A crystal with a target band gap from a set of crystals that contain scandium

Among 15 crystals that contain scandium, we search for one with a band gap of 3.91 eV, within 0.20 eV. Candidates are calculated one at a time with SCAN in VASP. Before the calculations, each structure was relaxed with PBEsol. Known values of the mean atomic mass for the candidates:

| candidate | structure | mean atomic mass (u) |
|---|---|---|
| ScInN2 | P-6m2 | 47 |
| MgSc4ZnSe8 | F-43m | 64 |
| Sc4GaN5 | R3m | 32 |
| Ba2ScNbO6 | P4/mmm | 51 |
| ScFeO3 | R3m | 30 |
| Sc2GaInSe6 | P-6m2 | 75 |
| ScPd | CsCl type | 76 |
| ScGaInN3 | P3m1 | 45 |
| Sc3AlN4 | R-3m | 27 |
| ScAlO3 | R32 | 24 |
| La2Sc2Si3 | P-6m2 | 65 |
| ScAl2N3 | Cm | 23 |
| ScAlGaInS6 | R3 | 45 |
| GdScTe2 | R-3m | 114 |
| Sc2AlInO6 | R3 | 33 |

Among crystals that contain scandium, a higher mean atomic mass has mostly gone with a smaller band gap in earlier results. The search uses this as a guide. The first candidate is ScGaInN3, with a band gap of 2.06 eV. Too low, so we move to a lower mean atomic mass: ScAl2N3, with 23 u, gives 3.94 eV. The result meets the target of 3.91 eV within tolerance, and the search ends with this crystal after two runs.